Search log for Al3GaP4 (P-43m): which biaxial strain in the (111) plane gives a volume per atom of 20.725 Å³, with a tolerance of 0.050 Å³? Each point is a PET-OMat-S calculation in UPET 0.3.1. Of all possible settings, only -1.6, -0.8, 0, +0.8 and +1.6 % can be used in a run.

The search starts at 0 %, which gives 20.881 Å³. Because stretching a crystal usually gives it more volume, a value that is too high means stepping toward -0.8 %. Result: 20.632 Å³. Neither -0.8 % nor 0 % comes within tolerance of the target, although the two neighbours bracket 20.725 Å³. Of the two, -0.8 % is closer, at 20.632 Å³. By linear interpolation the target would sit at about -0.50 %.